This section shows how the pressure needed for a density of 6.357 g/cm³ in Ti3NbSi2Ge2 (Pmmm) can be found by calculation. We accept a deviation of 0.030 g/cm³ and use MACE-MPA-0 in MACE. It should be kept in mind that runs are possible at 0, 4, 8 and 16 GPa and at no other settings.

We begin at 0 GPa and obtain 5.749 g/cm³. The value so far is too low. We know that pressure raises the density, so the next setting to try is 8 GPa. It gives 6.089 g/cm³. If we draw a straight line through the last two runs, it meets the target at roughly 14.3 GPa. We therefore take the nearest available setting, 16 GPa, and obtain 6.353 g/cm³. Since this value is close enough to the target of 6.357 g/cm³, the search is complete. It took three runs.